Finding the thickness of a film with (11-20) faces that gives CdTe (wurtzite) a target mean nearest-neighbour distance

At which thickness of a film with (11-20) faces does the mean nearest-neighbour distance of CdTe (wurtzite) come to 2.7873 Å, within 0.0001 Å? Calculations with r2SCAN in VASP answer the question. For this question, the data set offers runs at 6.9, 9.2, 11.5 and 13.8 Å and nowhere else.

Starting at 11.5 Å, the calculation gives 2.7983 Å.

The result exceeds the target. To learn which way to move, we add a run at 13.8 Å and get 2.8009 Å.

That step points the wrong way, so we try 9.2 Å, on the other side, and obtain 2.7873 Å.

That matches the target of 2.7873 Å within the tolerance, and the search ends after three runs.